A target work function among films with (001) faces

There are 13 films with (001) faces to choose from. We want one whose work function is 4.146 eV, within 0.060 eV, and we calculate one candidate at a time with r2SCAN+rVV10 in the unnamed code.

We start from values found in earlier calculations. The following table gives the mean nearest-neighbour distance for each candidate.

```
candidate      crystal structure                     film  mean nearest-neighbour distance (Å)
SbO2(001)                   C2/c                    3.9 Å                                 1.92
Th2SbAs(001)                   –  13 Å, As at the surface                                 3.05
NiPdSiGe(001)             P2_1/m                   12.0 Å                                 2.34
Cu(001)                      fcc                   14.3 Å                                 2.50
Sr2FeO3(001)                Immm                   12.4 Å                                 2.16
ZrRuP(001)                  Pnma                    7.3 Å                                 2.48
ZrAg(001)                 P4/nmm                   19.6 Å                                 2.88
NiSn(001)                   Pnma                    8.7 Å                                 2.52
YP5(001)                  P2_1/m                    5.2 Å                                 2.24
Th2SnSb(001)                   –  13 Å, Sn at the surface                                 3.14
ThSb(001)              rock salt                    9.4 Å                                 3.09
NiSi(001)                   Pnma                   11.0 Å                                 2.26
Ga4Ni3(001)                 C2/m                    4.6 Å                                 2.37
```

Among films with (001) faces, a larger mean nearest-neighbour distance has mostly gone with a smaller work function in earlier results. This helps us decide which candidate to try. Our first calculation is for Th2SbAs(001). The work function is 3.137 eV. The value is below the target. We therefore choose ZrAg(001), which has a smaller mean nearest-neighbour distance of 2.88 Å, and obtain 4.131 eV. This is within the tolerance of the target, so this crystal is the one we were looking for.